Finding a crystal with a given ionisation energy among films with (001) faces

The task is to find, among 12 films with (001) faces, one whose ionisation energy equals 4.2 eV within 0.2 eV. Calculations with HSE06 in VASP 6.6.1 are done one candidate at a time.

The table below gives the band gap of each candidate, taken from earlier calculations.

| candidate | crystal structure | film | band gap (eV) |
|---|---|---|---|
| Ta2O5(001) | C2/c | 8.0 Å | 4.52 |
| BaTiS4(001) | C2/c | 13.9 Å | 2.32 |
| Sr2NF(001) | Fd-3m | 13.2 Å | 1.68 |
| Ta2ZnO6(001) | P4_2/mnm | 9.2 Å | 4.60 |
| Sr5TeSe4(001) | I4/m | 6.3 Å | 3.28 |
| SrSnO3(001) | Pnma | 5.7 Å | 3.54 |
| AlSiP3(001) | Pnma | 6.1 Å | 1.89 |
| LaAs2(001) | P2_1/c | 20.3 Å | 0.61 |
| SiO2(001) | rutile | 9.4 Å | 4.52 |
| CuWO4(001) | P2/c | 10.0 Å | 2.98 |
| Li2O(001) | Pnma | 11.7 Å | 3.89 |
| SiN2(001) | Pa-3 | 8.9 Å | 4.81 |

Earlier results suggest a rule that holds for films with (001) faces. Where the band gap is larger, the ionisation energy is mostly higher as well. We follow this rule in choosing candidates.

The starting candidate is SrSnO3(001). The value obtained is 6.0 eV. This is too high. The next candidate should have a smaller band gap. We take BaTiS4(001), with a band gap of 2.32 eV. It gives 5.8 eV. The result lies above the target. We therefore turn to a crystal with a smaller band gap: Sr2NF(001), at 1.68 eV. Its value is 2.9 eV. On a linear estimate, the target corresponds to a band gap of about 1.97 eV. The nearest remaining candidate is AlSiP3(001), with a band gap of 1.89 eV. It yields 5.6 eV. This search closes without a result after four runs. Its guiding rule and the values found so far point to a band gap above 1.68 eV and below 1.89 eV. No candidate left untried lies in that window. The best approach was 2.9 eV, for Sr2NF(001).